This record follows a search through 10 crystals of space group Fm-3m for a mean nearest-neighbour distance of 2.805 Å, within 0.030 Å. Each candidate is calculated in turn with PBEsol, using GPAW.

Each candidate's mean atomic mass is known in advance and appears in the table below.

```
candidate   mean atomic mass (u)
SrHf2PbO6                   74.8
K2CuPbI6                   111.0
Cs2CdHgCl6                  79.2
K2AgWBr6                    84.9
ScPb2AsS6                   72.7
Ba6GeSnO2                  104.7
K2CuAsCl6                   42.9
Ba2NbSnO6                   58.2
Sr3WO6                      54.3
NaTi2BiO6                   42.4
```

We rely on a trend seen in earlier results for crystals of space group Fm-3m. Those with a higher mean atomic mass mostly have a larger mean nearest-neighbour distance.

First we calculate Ba2NbSnO6, which gives 2.203 Å.

The value lies below the target. The next candidate, Ba6GeSnO2, has a higher mean atomic mass of 104.7 u and yields 2.912 Å.

The result lies above the target, so the search moves to a lower mean atomic mass. Cs2CdHgCl6, at 79.2 u, gives 2.820 Å.

This crystal meets the target of 2.805 Å, and the search stops after three runs.